This search goes through 12 crystals that contain bismuth looking for an effective electron mass of 0.249 mₑ, within 0.020 mₑ. We run r2SCAN in VASP on one candidate at a time. All geometries come from an earlier relaxation with r2SCAN+rVV10.

We already have the minimum direct gap for all candidates from earlier work, as follows.

```json
[
  {"candidate": "GeBi3SbSe7 (P3m1)", "minimum direct gap (eV)": 0.53},
  {"candidate": "TaSn2BiO6 (Pmm2)", "minimum direct gap (eV)": 1.98},
  {"candidate": "ScGeBiTe4 (R3m)", "minimum direct gap (eV)": 0.94},
  {"candidate": "GeBi3SbS7 (P3m1)", "minimum direct gap (eV)": 0.85},
  {"candidate": "GeBiSb3Se7 (P3m1)", "minimum direct gap (eV)": 0.34},
  {"candidate": "GeBi2Se4 (R3m)", "minimum direct gap (eV)": 0.40},
  {"candidate": "GeBi3SbTe7 (P3m1)", "minimum direct gap (eV)": 0.66},
  {"candidate": "SnBiSbTe4 (C2/m)", "minimum direct gap (eV)": 0.56},
  {"candidate": "Pb4Bi4Te5Se5 (Pm)", "minimum direct gap (eV)": 0.87},
  {"candidate": "TaPb2BiO6 (Pmm2)", "minimum direct gap (eV)": 1.80},
  {"candidate": "Sr2TaBiO6 (Pmm2)", "minimum direct gap (eV)": 2.56},
  {"candidate": "Ge2Bi2Te5 (P-3m1)", "minimum direct gap (eV)": 0.81}
]
```

For crystals that contain bismuth, past results suggest that a larger effective electron mass usually comes with a larger minimum direct gap. We pick candidates with that in mind.

The first candidate is GeBi3SbSe7, and it gives 0.177 mₑ. The result is below the target, so the next pick has a larger minimum direct gap. That is SnBiSbTe4, with 0.56 eV, and it gives 0.160 mₑ. For SnBiSbTe4 the result moved away from the target, which shows that the minimum direct gap alone does not settle it. The search continues. Since we fell short, the next candidate is GeBi3SbTe7, whose minimum direct gap is larger at 0.66 eV. It comes out at 0.164 mₑ. The value is too low, so we went for Ge2Bi2Te5, which has a larger minimum direct gap of 0.81 eV. It gives 0.112 mₑ. With Ge2Bi2Te5, the value went the wrong way. So the minimum direct gap is only part of the picture, and we continue. To bring the value up to the target, we chose a crystal with a larger minimum direct gap, namely ScGeBiTe4 at 0.94 eV. The result is 0.357 mₑ. That is too high, so we moved to a crystal with a smaller minimum direct gap: GeBi3SbS7, at 0.85 eV. It gives 0.257 mₑ. With that, we have found the crystal we wanted, and no further candidates need checking.